Target: a Debye temperature of 408.8 K, within 10.0 K. Candidates: 11 crystals that contain germanium. I calculate them one by one with MACE-MPA-0, in MACE.

From previous calculations, the candidates have the following mean nearest-neighbour distances:

| candidate | structure | mean nearest-neighbour distance (Å) |
|---|---|---|
| Mg3Ge2O7 | Cmc2_1 | 1.9378 |
| Ba2GePbO6 | P4/mmm | 2.1827 |
| Si6Ge2SnC3 | Cm | 2.0455 |
| Li4GeO4 | P-1 | 1.8733 |
| VIrRuGe | P4mm | 2.5936 |
| MgGeAs2 | I-42d | 2.5166 |
| TaWSi2Ge2 | P4/mmm | 2.6556 |
| HfGeSn2O8 | Immm | 1.9906 |
| Zr2Si3GeN8 | C2/m | 1.8877 |
| Zr2GeSnO8 | Cmm2 | 2.0063 |
| ZrHfTiGeO8 | P2 | 1.9452 |

Among crystals that contain germanium, a larger mean nearest-neighbour distance has mostly gone with a lower Debye temperature in earlier results. This guides my choice.

The first calculation, for VIrRuGe, gives 326.7 K. Below target. The next choice is MgGeAs2, with a smaller mean nearest-neighbour distance of 2.5166 Å, giving 253.5 K. The rule of thumb fails for MgGeAs2: its result moved away from the target. The mean nearest-neighbour distance alone is not enough. I continue. We are below the target, so we look for a smaller mean nearest-neighbour distance. The choice falls on Ba2GePbO6, with 2.1827 Å, which gives 414.6 K. This is the crystal I was looking for.